## Share of Mg replaced by Cd required for a given lattice parameter c in Mg5ZnO6 (C2/m)

The share of Mg replaced by Cd giving a lattice parameter c of 6.37 Å ± 0.03 Å for Mg5ZnO6 (C2/m) is sought. Runs are made with PBE in VASP 6.6.1. Calculations can be carried out at 0, 40, 60, 80 and 100 % and at no other settings.

A first run at 60 % gives 6.46 Å. Too high, but one run does not show which way to go. At 100 %, 6.69 Å is obtained. By a straight line through the two latest results, the target lies at about 44 %. The run at 40 %, nearest to it, gives 6.37 Å. This meets the target of 6.37 Å within the tolerance. No further runs were made.